The task in this entry is to find the biaxial strain in the (001) plane at which the in-plane stress of MnCdSe2 (Cm) comes to −0.975 GPa, with a tolerance of 0.100 GPa. I use r2SCAN in VASP 6.6.1. I can only run calculations at the following settings: -1.6, -0.8, +0.8 and +1.6 %.

Beginning with +1.6 %, I get 1.364 GPa.

I next try −0.8 %, because the current value is too high and more stretching needs more tensile stress. The run gives −0.676 GPa.

I keep going the same way, to −1.6 %, since the last step did not go far enough. It yields −1.357 GPa.

No available setting meets the target. The neighbouring settings −1.6 % and −0.8 % give results on either side of −0.975 GPa, and neither is close enough. I report −0.8 % as the closest, with −0.676 GPa, and estimate by linear interpolation that the target would be reached at about −1.15 %.